The longitudinal speed of sound of Mo (bcc) should reach 5.27 km/s, within 0.07 km/s. The share of Mo replaced by W needed for this is found from PBEsol calculations in VASP. Calculations are available only at the following settings: 0, 25, 50, 75 and 100 %.

The search begins at 25 %, with a result of 6.10 km/s.

A second run is needed to find the direction, since the value is too high. At 0 % it gives 6.58 km/s.

The last two runs, joined by a straight line, meet the target at about 68 %. The run at 75 %, the nearest available, gives 5.47 km/s.

By a linear estimate, the target lies at about 89 %. The next run uses the nearest available setting, 100 %, and gives 5.25 km/s.

With this value inside the tolerance, the search is complete after four runs.

The runs appear in the table below in the order in which they were carried out.

| share replaced (%) | longitudinal speed of sound (km/s) |
|---|---|
| 25 | 6.10 |
| 0 | 6.58 |
| 75 | 5.47 |
| 100 | 5.25 |